# The band gap of ScInSi2O7 (C2) as a function of biaxial strain in the (001) plane, and where it meets the target

The aim here is a band gap of 3.32 eV for ScInSi2O7 (C2), accurate to 0.02 eV, and the setting to vary is the biaxial strain in the (001) plane. All runs use LDA in SIESTA. The geometry of each crystal comes from an earlier relaxation with PBEsol. It is worth stating the constraint explicitly: the only settings available for runs are -2, -1, 0, +1 and +2 %.

We begin at 0 % and obtain 3.49 eV. The value is above the target. With a single point the direction is not yet known, so a second run follows at -2 %. It gives 3.64 eV. Treating the last two runs as lying on a straight line, the target falls at about +2.3 %. At +2 %, the nearest available setting, we find 3.32 eV. That meets the tolerance, and we can stop after three runs.